Search over pressure for a given volume per atom of KScSn2O6 (Amm2)

For KScSn2O6 (Amm2), the volume per atom depends on the pressure. Runs with PBEsol in VASP find the pressure that gives 13.06 Å³, within 0.08 Å³. Only the settings 0, 4, 8 and 16 GPa can be computed.

At 0 GPa, the first run gives 13.31 Å³.

Result so far: too high. From physics, pressure lowers the volume per atom. The search therefore continues with 8 GPa, which gives 12.61 Å³.

Drawing a straight line through the last two results points to about 2.9 GPa. The next run is at 4 GPa, the nearest possible. It gives 12.93 Å³.

The search ends without a match. The target 13.06 Å³ lies between the results for 0 GPa and 4 GPa. These are neighbouring settings. Both results miss the tolerance. Setting 4 GPa comes closest, at 12.93 Å³. Linear interpolation gives about 2.6 GPa.